### Reaching a target minimum direct gap in AlB3N4 (Imm2) by varying the pressure

The task is to find the pressure that brings the minimum direct gap of AlB3N4 (Imm2) to 2.672 eV, within 0.008 eV. Each run is an rVV10 calculation in the unnamed plane-wave code. Runs are available only at 0, 1, 2 and 4 GPa.

First run: at 0 GPa, the result is 2.834 eV. The search starts at the edge of the range of settings. That first value is already too high. So every remaining candidate lies on one side. Next comes 1 GPa. The result is 2.784 eV.

A linear estimate from the last two runs points to about 3.2 GPa. The closest setting we can use is 4 GPa. The result there is 2.675 eV. This meets the target within the tolerance. The search took three runs.